**Tuning the band gap of Rb2PdCl6 (Fm-3m) by thickness of a film with (111) faces**

The aim is to find the thickness of a film with (111) faces at which the band gap of Rb2PdCl6 (Fm-3m) reaches 1.818 eV, within 0.010 eV. This is determined by a series of r2SCAN calculations in GPAW 26.7.0. Within this study, a crystal can be evaluated at 5.7, 11.4, 17.1 and 22.8 Å only.

A first calculation is made at 17.1 Å and returns 1.560 eV.
The value is too low. Since one run alone does not indicate the direction, a further calculation is performed at 22.8 Å. It yields 1.518 eV.
The direction of the last step was wrong. On the other side, at 11.4 Å, the calculation gives 1.629 eV.
The direction of the last step was correct, but its size was insufficient. At 5.7 Å, further along, the result is 1.811 eV.
This agrees with the target of 1.818 eV within the tolerance, and the search ends after four runs.